Which of 13 single layers has an electron affinity of 3.52 eV, to within 0.09 eV? To answer this, candidates are calculated one after another with vdW-DF-cx, using VASP 6.6.1. Before the present calculations, PBE+D3(BJ) had been used to relax the crystal structures. The table below records the band gap of the candidates, taken from earlier calculations.

| candidate | band gap (eV) |
|---|---|
| MoTe4Br | 1.02 |
| AuBr | 1.85 |
| Bi2Te3 | 1.04 |
| GaS | 2.55 |
| ZrHf2S6 | 1.12 |
| In2S3 | 1.03 |
| In2Cd2O5 | 0.90 |
| WSe2 | 1.64 |
| HfTiN2Cl2 | 1.11 |
| WMoSe4 | 1.52 |
| SnSe2 | 0.72 |
| Cu2WS4 | 1.61 |
| ZrHf2Se6 | 0.43 |

Earlier results for single layers show that those with a larger band gap mostly have a smaller electron affinity, and this guides the choice of candidates.

The search started from WMoSe4, for which the calculated electron affinity is 3.80 eV. The last result is too high, so a crystal with a larger band gap was taken next: WSe2, with a band gap of 1.64 eV. It gave 3.58 eV. This crystal meets the requirement, and the search is accordingly closed.